Among 9 crystals that contain magnesium, I looked for one with a degree of spin polarisation near the Fermi level of 29.1 % to within 2.0 %, running r2SCAN in the unnamed code on one candidate after the other. The mean atomic mass is already known for every candidate and is listed below.

| candidate | mean atomic mass (u) |
|---|---|
| MgCdCu2O4 (Pm) | 41.0 |
| CaNdMg4 (F-43m) | 46.9 |
| MgCd2CoO4 (P3m1) | 46.5 |
| Sr2MgReO6 (Fm-3m) | 48.2 |
| MgTiPt2 (P4/mmm) | 115.6 |
| TmMg3 (Cu3Au type) | 60.5 |
| MgCd2NiO4 (P3m1) | 46.5 |
| Sr2MgReS6 (I4/m) | 57.8 |
| MgVN2 (P3m1) | 25.8 |

The choice follows a trend seen in earlier results for crystals that contain magnesium: those with a higher mean atomic mass mostly have a lower degree of spin polarisation near the Fermi level. Starting with CaNdMg4, the calculated degree of spin polarisation near the Fermi level is 43.7 %. That is too high, so the next pick has a higher mean atomic mass: TmMg3, with 60.5 u. It gives 73.4 %. The value for TmMg3 went away from the target despite its mean atomic mass, so that property alone does not settle it. The search goes on from here. To bring the value down, the next candidate has a higher mean atomic mass: MgTiPt2 (115.6 u). The result is 28.8 %. That matches the target within the tolerance, so the search stops with this crystal.